The search covers 13 crystals that contain gallium for a band gap of 0.9 eV, within 0.1 eV. Each candidate is run separately with r2SCAN in the unnamed plane-wave code.

From earlier calculations, the candidates have the following volumes per atom:

| candidate | volume per atom (Å³) |
|---|---|
| GaN (wurtzite) | 11.37 |
| GaSi2 (I4/mmm) | 17.35 |
| Ga3InAs4 (I-42m) | 24.09 |
| GaCuSe2 (chalcopyrite) | 21.81 |
| GaAl3N4 (P3m1) | 10.65 |
| Ga2O3 (Cm) | 10.50 |
| GaN (P6_3mc) | 11.37 |
| GaIn2P3 (P3m1) | 23.92 |
| Ga2O3 (Cmcm) | 9.22 |
| Ga3Se (I4/mmm) | 20.30 |
| Ga4As3P (Pm) | 22.09 |
| YGa3N4 (P3m1) | 12.94 |
| GaB3As4 (Pmm2) | 15.70 |

For crystals that contain gallium, earlier results suggest that the band gap is mostly smaller where the volume per atom is larger, so the choice follows the volume per atom.

The first candidate, Ga3InAs4, gives 0.6 eV. The result is too low. Next comes Ga4As3P, whose volume per atom is smaller (22.09 Å³). It gives 1.2 eV. The linear estimate from the last two results is a volume per atom of about 23.09 Å³. The closest remaining candidate is GaIn2P3, at 23.92 Å³: 0.9 eV. This is the crystal that was wanted, and the search ends.